Using AM05 in VASP 6.6.1, we calculate the net spin moment per atom of one candidate after another from 8 crystals of space group P-3m1 until one comes within 0.1 μB of 0.7 μB. The geometries were not relaxed with the method used here but beforehand with PBEsol.

Earlier calculations give the density of states near the Fermi level for every candidate, as set out in the following table.

| candidate | DOS within 0.2 eV of the Fermi level (states/eV per atom) |
|---|---|
| MnFe3Co2 | 1.029 |
| CrFeTe2 | 0.500 |
| VMnSb2 | 0.920 |
| Co3Pt2 | 0.988 |
| Ba2VSiS6 | 0.382 |
| VMnAs2 | 0.809 |
| VMnP2 | 0.754 |
| Ti2CrN3 | 0.499 |

Since earlier results for crystals of space group P-3m1 show the net spin moment per atom mostly to be larger when the density of states near the Fermi level is higher, the candidates are chosen with this in mind. For the first candidate, VMnP2, the net spin moment per atom comes out at 0.3 μB. As the result lies below the target, the next choice is VMnSb2, with a higher density of states near the Fermi level of 0.920 states/eV per atom. It gives 1.0 μB. From the last two results, a straight line suggests a density of states near the Fermi level of about 0.849 states/eV per atom. The remaining candidate closest to this is VMnAs2 (0.809 states/eV per atom), giving 0.7 μB. The result fits the target, so this is the crystal in question. In all, three runs were made.